The aim here is to find the pressure at which Si3Ge2SnC2 (Amm2) has a lattice parameter b of 6.316 Å, to within 0.005 Å, using SCAN in VASP 6.6.1. Runs are only possible at the following settings: 0, 1.5, 3 and 6 GPa.

The search begins at 1.5 GPa, with a result of 6.384 Å.

It is well established that pressure usually shortens the lattice parameters. With the current value too high, the sensible next choice is 3 GPa, and it yields 6.359 Å.

A straight line through the last two runs reaches the target at about 5.6 GPa. The nearest available setting is 6 GPa, which gives 6.314 Å.

Since this lies within the tolerance, no further runs are needed.